The aim is to find the pressure at which Ba3Mg2Bi3 (P-4m2) has a mean nearest-neighbour distance of 3.382 Å, to within 0.006 Å. Calculations were performed with PET-OMat-S using UPET 0.3.1. The search is restricted to the computed settings, namely 0, 1.5, 3, 4.5 and 6 GPa.

Starting at 0 GPa, the value obtained is 3.487 Å.

As pressure usually brings the atoms closer together, and the value obtained so far was too high, the search continued with 1.5 GPa. The result was 3.438 Å.

A linear estimate from the last two results places the target near 3.2 GPa. The closest setting, 3 GPa, gives 3.397 Å.

The change was in the correct direction but too small, so the search continues to 4.5 GPa, which gives 3.366 Å.

The search ends without a match. Settings 3 GPa and 4.5 GPa are neighbours, and their results bracket 3.382 Å, yet both fall outside the tolerance. Linear interpolation places the target at roughly 3.7 GPa. The nearest result is that of 3 GPa, namely 3.397 Å.